**Screening germanium-doped crystals that contain aluminium by substitution energy**

Among 16 germanium-doped crystals that contain aluminium, we seek one with a substitution energy of -0.4 eV within 0.1 eV. The calculations use PET-OMAD-S as implemented in UPET 0.3.1, one candidate at a time. Earlier calculations give the distance to the site's neighbours of each candidate, as listed below.

```
candidate,crystal structure,defect,mean distance to neighbours (Å)
Al2In3SbAs4,Cm,"Ge-doped, cell of 30 atoms",2.489
La3Al11,Immm,"Ge-doped, cell of 28 atoms",3.061
Al2PN,R3m,"Ge-doped, cell of 28 atoms",2.378
AlRu,CsCl type,"Ge-doped, cell of 32 atoms",2.547
AlNiCuAg,F-43m,"Ge-doped, cell of 32 atoms",2.542
Al3Ga5As8,P3m1,"Ge-doped, cell of 48 atoms",2.462
Al2In,CdI2 type,"Ge-doped, cell of 27 atoms",3.034
Al4PN3,P3m1,"Ge-doped, cell of 32 atoms",2.390
Al3NiCu,P3m1,"Ge-doped, cell of 30 atoms",2.671
Al3Ni,Pmmm,"Ge-doped, cell of 32 atoms",2.745
Al3Cu,C2/m,"Ge-doped, cell of 36 atoms",2.775
Al3Cu2Ir,Cmmm,"Ge-doped, cell of 24 atoms",2.769
Al3SbAs2,Imm2,"Ge-doped, cell of 30 atoms",2.530
AlNi,R-3m,"Ge-doped, cell of 32 atoms",2.592
Al2Ga3SbAs4,R3m,"Ge-doped, cell of 30 atoms",2.489
Al3In4Sb7,Cm,"Ge-doped, cell of 42 atoms",2.598
```

In earlier results for germanium-doped crystals that contain aluminium, a larger distance to the site's neighbours usually accompanies a lower substitution energy. Candidates are chosen with this in mind.

The first candidate is Ge-doped Al3Cu2Ir. Its substitution energy comes out as 1.3 eV.

Since the value is above the target, we try Ge-doped La3Al11, with a larger distance to the site's neighbours of 3.061 Å. This gives -0.4 eV.

With this result inside the tolerance, the search identifies this crystal and stops.